**TaAl3 (I4/mmm): finding the strain along [110] under uniaxial stress that gives the wanted density**

The question here is which strain along [110] under uniaxial stress gives TaAl3 (I4/mmm) a density of 7.00 g/cm³, within 0.01 g/cm³. I calculated it with r2SCAN in the unnamed code. I have -2, -1, 0, +1 and +2 % to choose from when setting up runs, and nothing in between.

I began with 0 % and got 6.95 g/cm³. The result so far is too low. Since stretching a crystal usually lowers its density, I moved to -1 %, which gives 7.00 g/cm³. This lies within the tolerance, which ends the search after two runs.